A search among cadmium-doped crystals for a crystal with a given substitution energy

Which of 12 cadmium-doped crystals has a substitution energy of 6.81 eV, within 0.30 eV? We calculate the substitution energy one candidate at a time with PBEsol in the unnamed plane-wave code. The candidates and their distances to the site's neighbours, known from earlier calculations, are listed below.

```
candidate  crystal structure                                                             defect  mean distance to neighbours (Å)
WN                   WC type                                         Cd-doped, cell of 36 atoms                            2.327
BaIn9Ir2              P6/mmm                                         Cd-doped, cell of 24 atoms                            3.130
In3Pd2                 P-3m1                                         Cd-doped, cell of 30 atoms                            2.768
MnCuO2                  C2/m                                         Cd-doped, cell of 36 atoms                            2.215
Sc2GaInO6                 R3                                         Cd-doped, cell of 40 atoms                            2.224
NbInO4                  P2/c                                         Cd-doped, cell of 24 atoms                            2.243
CaYMg4                 F-43m                                         Cd-doped, cell of 24 atoms                            2.985
AlAgO2                Pna2_1                                         Cd-doped, cell of 32 atoms                            2.151
Ga3Sn                     Cm                                         Cd-doped, cell of 32 atoms                            2.876
MgW                     Cmmm  Cd-doped, −1% biaxial strain in the (010) plane, cell of 36 atoms                            2.971
LiNi2P2               I4/mmm                                         Cd-doped, cell of 25 atoms                            2.916
Si3N4                 P6_3/m                                         Cd-doped, cell of 42 atoms                            2.065
```

Since earlier results for cadmium-doped crystals show a larger distance to the site's neighbours mostly accompanying a lower substitution energy, the search among them relied on this tendency. Starting with Cd-doped WN, the calculated substitution energy is 1.09 eV. This is too low, so a crystal with a smaller distance to the site's neighbours comes next: Cd-doped Si3N4, whose distance to the site's neighbours is 2.065 Å. It gives 8.33 eV. From the last two results, a linear estimate suggests a distance to the site's neighbours of about 2.120 Å. Among the remaining crystals, Cd-doped AlAgO2 (2.151 Å) lies nearest and gives 6.65 eV. This crystal therefore meets the target of 6.81 eV, which completes the search after three runs.